InP (wurtzite): volume per atom against strain along [0001] under uniaxial stress

Target: a volume per atom of 26.8 Å³ for InP (wurtzite), within 0.1 Å³. The strain along [0001] under uniaxial stress is varied in PBE runs with Quantum ESPRESSO 7.5. Calculations can be done at 0, +1.5, +3 and +4.5 % and at no other settings.

At 0 %, the first run gives 26.4 Å³.

The value so far is too low. Since stretching a crystal usually gives it more volume, the next run uses +3 %, which gives 26.9 Å³.

This is within tolerance of the target, so the search ends.